The question is at which biaxial strain in the (110) plane the volume per atom of Mg2NiAu (P4/mmm) reaches 16.210 Å³, within 0.006 Å³. We answer it with PBE calculations in VASP. The set of possible runs is limited to -1, -0.5, 0, +0.5 and +1 %.

We start at 0 % and get 16.143 Å³. The current value is too low. It is known that stretching a crystal usually gives it more volume. Following that, the next setting is +0.5 %, with a result of 16.169 Å³. If we draw a straight line through the last two runs, it reaches the target at about +1.29 %. The nearest setting we can use is +1 %, and that gives 16.212 Å³. This is close enough to the target of 16.210 Å³, and we can stop.